We want the mean nearest-neighbour distance of InN (wurtzite) to equal 2.157 Å, within 0.001 Å. The setting we vary is the biaxial strain in the (11-20) plane. Each run is a PBEsol calculation in VASP. Only the following settings can be chosen for a run: -2.25, -1.5, -0.75 and 0 %.

First we try -0.75 %. We obtain 2.151 Å. The current value is too low. Here the physics helps, since stretching a crystal usually moves its atoms apart. The next setting is therefore 0 %. It gives 2.157 Å. This is within the tolerance. So the search stops here.